The task is to find, among 15 crystals that contain yttrium, a crystal with a band gap of 2.21 eV, within 0.09 eV. Candidates are calculated one at a time with r2SCAN in the unnamed plane-wave code.

For every candidate, the mean atomic mass is known in advance, as listed here.

| candidate | mean atomic mass (u) |
|---|---|
| YAlIn2N4 (I4/mmm) | 50.2 |
| LaY4N5 (R-3m) | 56.5 |
| YAl2BiO6 (I-42m) | 44.8 |
| YSc4BN6 (P3m1) | 30.3 |
| YAl3N4 (Pm-3m) | 28.2 |
| Y2ScGaN4 (Pm) | 43.6 |
| LuYTi2O6 (P4/mmm) | 45.6 |
| Y5Si3B (P6_3/mcm) | 60.0 |
| La2YO2 (I4/mmm) | 79.7 |
| YScGaN3 (Imm2) | 40.9 |
| Y4Sb2S3 (P-43m) | 77.3 |
| YCuTe2 (I-42d) | 101.9 |
| YScSn (I4/mmm) | 84.2 |
| YCd4SbO4 (P4/mmm) | 72.4 |
| YSc2AlN4 (I4/mmm) | 32.7 |

In earlier results for crystals that contain yttrium, the band gap is mostly smaller when the mean atomic mass is higher. This relation is used to select the next candidate.

The calculation for YCuTe2, chosen first, gives a band gap of 1.34 eV.

Since the value falls short of the target, a crystal with a lower mean atomic mass is chosen next. This is La2YO2, at 79.7 u, which gives 0.00 eV.

Contrary to expectation, La2YO2 gave a result further from the target, so the mean atomic mass is not the sole determinant. The search proceeds. With the result too low, the search turns to a lower mean atomic mass. YAl3N4, with 28.2 u, gives 2.18 eV.

The result agrees with the target of 2.21 eV within the tolerance. The search ends with this crystal.